### Matching a target maximum atomic spin moment within crystals of space group P3m1

Looking among 9 crystals of space group P3m1 for a maximum atomic spin moment of 1.499 μB within 0.100 μB. Maximum atomic spin moment is calculated for one candidate at a time, with LDA in VASP. All structures had been relaxed with PBEsol before these calculations.

Each candidate already has a calculated density of states near the Fermi level, listed below.

```
candidate,DOS within 0.2 eV of the Fermi level (states/eV per atom)
Co3NiSiSn,1.00
ZrTiCrN3,0.42
Co3NiSiPb,1.27
CoRh,1.45
Co3NiSiGe,0.94
Mn2CuSe2S,0.53
Mn2NiSe2S,0.57
CoNiCu2,0.70
ZrHfVSe6,0.61
```

Among crystals of space group P3m1, a higher density of states near the Fermi level has mostly gone with a smaller maximum atomic spin moment in earlier results. The choice follows this.

First candidate: ZrHfVSe6, maximum atomic spin moment 1.674 μB.

This is too high, so a crystal with a higher density of states near the Fermi level is taken next: Co3NiSiGe, whose density of states near the Fermi level is 0.94 states/eV per atom. It gives 0.169 μB.

The last two results, joined by a straight line, reach the target at a density of states near the Fermi level of approximately 0.65 states/eV per atom. The next candidate is therefore CoNiCu2 (0.70 states/eV per atom), giving 1.542 μB.

This crystal meets the target of 1.499 μB within tolerance. Search ends.